### The volume per atom of crystals of space group F-43m that contain oxygen: a targeted search

This protocol describes a search through 9 crystals of space group F-43m that contain oxygen for a volume per atom of 22.7 Å³, within 0.4 Å³. The candidates are calculated one by one with Quantum ESPRESSO at the PBE+U level. We already know the mean atomic mass of all candidates, as listed here.

| candidate | mean atomic mass (u) |
|---|---|
| BaSrHfTiO6 | 54.73 |
| TiSiO4 | 23.32 |
| KLaHfTiO6 | 50.04 |
| MgZnRh4O8 | 44.95 |
| HfSiO4 | 45.10 |
| SrTiSnPbO6 | 55.74 |
| ZrSiO4 | 30.55 |
| BaSrZrTiO6 | 46.00 |
| SnSiO4 | 35.13 |

For crystals of space group F-43m that contain oxygen, earlier results indicate that the volume per atom is mostly smaller when the mean atomic mass is higher. The next candidate is chosen with this in mind. The first calculation, for BaSrHfTiO6, gives 13.6 Å³. We are below the target and go to a lower mean atomic mass: the calculation for SnSiO4, with a mean atomic mass of 35.13 u, yields 22.8 Å³. The search is complete: this is the crystal we were after, found after two runs.